**Finding the biaxial strain in the (010) plane that gives Mg2SiGeO6 (Cc) a chosen minimum direct gap**

The task: find the biaxial strain in the (010) plane at which Mg2SiGeO6 (Cc) has a minimum direct gap of 3.426 eV, to within 0.003 eV. We compute with WC in GPAW. The calculations start from structures already relaxed with PBEsol. Runs are possible at -2.4, -1.2, 0, +1.2 and +2.4 %, and at no other setting.

At -1.2 %, the first calculation yields 3.421 eV. That is too low, and one run does not show which way to go, so we try +1.2 %. It gives 3.375 eV. Since the step went the wrong way, we go to -2.4 % on the other side and get 3.428 eV. This matches the target 3.426 eV within the tolerance, so no further run is needed. The search uses three runs. Interpolation between the runs puts exactly 3.426 eV at about -2.06 %.